The target is a formation energy of -0.0884 eV/atom, within 0.0100 eV/atom, among 9 crystals that contain molybdenum. Each candidate is calculated separately with r2SCAN in the unnamed plane-wave code.

Known values of mean nearest-neighbour distance from earlier calculations:

| candidate | structure | mean nearest-neighbour distance (Å) |
|---|---|---|
| Ni4Mo | I4/m | 2.51 |
| WMo | Fd-3m | 2.74 |
| TaNbMo2 | Cmmm | 2.75 |
| WMoN2 | P-3m1 | 2.17 |
| W2MoSi4Ge2 | Fmm2 | 2.60 |
| TaMoC2 | P-3m1 | 2.23 |
| RuWMo2 | Heusler | 2.71 |
| Al5Mo | R-3c | 2.71 |
| Zr3Mo2 | R-3m | 2.76 |

Among crystals that contain molybdenum, a larger mean nearest-neighbour distance mostly goes with a higher formation energy, according to earlier results. The search uses this.

The search starts with Al5Mo: -0.2631 eV/atom.

The value is too low, so Zr3Mo2 is tried next for its larger mean nearest-neighbour distance of 2.76 Å. It gives -0.0233 eV/atom.

Through the last two results, a straight line meets the target near a mean nearest-neighbour distance of 2.75 Å. TaNbMo2, with 2.75 Å, is closest of those left and gives -0.0943 eV/atom.

That meets the target of -0.0884 eV/atom, and the search stops after three runs.